Volume per atom of ScAlN2 (P4/mmm) as a function of strain along [110] under uniaxial stress

Runs with PBEsol in ABINIT are used to find the strain along [110] under uniaxial stress at which ScAlN2 (P4/mmm) reaches a volume per atom of 10.15 Å³. A deviation of up to 0.01 Å³ is accepted. The runs are limited to 0, +1.2, +2.4 and +3.6 %.

At 0 %, the first run yields 9.95 Å³. The current value is too low. The next setting follows from physics, because stretching a crystal usually gives it more volume. We choose +2.4 %. It yields 10.08 Å³. A linear estimate from the last two runs points to about +3.7 %. We run at +3.6 %, the closest setting available. The result is 10.15 Å³. This result meets the target. The search stops after three runs.